We are looking for a surface energy of 0.867 J/m², within 0.080 J/m², among 14 films with (111) faces. The surface energy is calculated for one crystal at a time, with PET-OMat-S in UPET 0.3.1. We start from the mean nearest-neighbour distance of the candidates, which earlier calculations provide:

<table>
<tr><th>candidate</th><th>crystal structure</th><th>film</th><th>mean nearest-neighbour distance (Å)</th></tr>
<tr><td>Ni3Cu(111)</td><td>Cu3Au type</td><td>4.0 Å</td><td>2.4231</td></tr>
<tr><td>CoSi2(111)</td><td>fluorite</td><td>9.2 Å</td><td>2.3037</td></tr>
<tr><td>SrF2(111)</td><td>fluorite</td><td>10.1 Å</td><td>2.5198</td></tr>
<tr><td>Cs2TaCl6(111)</td><td>Fm-3m</td><td>18.4 Å</td><td>2.7156</td></tr>
<tr><td>Cs2SnI6(111)</td><td>Fm-3m</td><td>7.0 Å</td><td>3.1601</td></tr>
<tr><td>VPt3(111)</td><td>Cu3Au type</td><td>13.6 Å</td><td>2.6926</td></tr>
<tr><td>NiCu3(111)</td><td>Cu3Au type</td><td>8.2 Å</td><td>2.5010</td></tr>
<tr><td>ScAl3(111)</td><td>Cu3Au type</td><td>11.8 Å</td><td>2.8739</td></tr>
<tr><td>InNi3(111)</td><td>Cu3Au type</td><td>8.6 Å</td><td>2.5463</td></tr>
<tr><td>Mo(111)</td><td>bcc</td><td>5.5 Å</td><td>2.5097</td></tr>
<tr><td>Au(111)</td><td>fcc</td><td>16.8 Å</td><td>2.9325</td></tr>
<tr><td>Fe3Pt(111)</td><td>Cu3Au type</td><td>8.5 Å</td><td>2.5970</td></tr>
<tr><td>Th3Na(111)</td><td>Cu3Au type</td><td>5.7 Å</td><td>3.3913</td></tr>
<tr><td>CdPt3(111)</td><td>Cu3Au type</td><td>4.6 Å</td><td>2.7625</td></tr>
</table>

Among films with (111) faces, a larger mean nearest-neighbour distance has mostly gone with a lower surface energy in earlier results, which tells us where to look.

The first candidate is VPt3(111). Its surface energy comes out as 1.564 J/m². Too high a result points to a larger mean nearest-neighbour distance, and Au(111), at 2.9325 Å, is calculated next, yielding 0.625 J/m². The last two results define a straight line that meets the target at a mean nearest-neighbour distance of around 2.8707 Å. The nearest remaining crystal is ScAl3(111) (2.8739 Å), which gives 1.129 J/m². The search ends without finding a suitable crystal. By our rule and the values computed so far, the mean nearest-neighbour distance should lie between 2.8739 Å and 2.9325 Å, yet none of the remaining candidates falls there. The closest result was for Au(111), which gave 0.625 J/m².